Using biaxial strain in the (001) plane to steer HfO2 (Pnma) toward a chosen band gap

At which biaxial strain in the (001) plane does the band gap of HfO2 (Pnma) reach 5.216 eV, within 0.007 eV? We answer this with RS-DDH calculations in VASP. Before these calculations, the structures were relaxed with r2SCAN. The settings available for the runs are -2.4, -1.2, 0, +1.2 and +2.4 %, and no others.

First setting: 0 %. Result: 5.151 eV. Since the value is too low and one run cannot tell the direction, we also run at +2.4 %. The result is 5.215 eV. The value lies within the tolerance of the target, so no further runs are needed.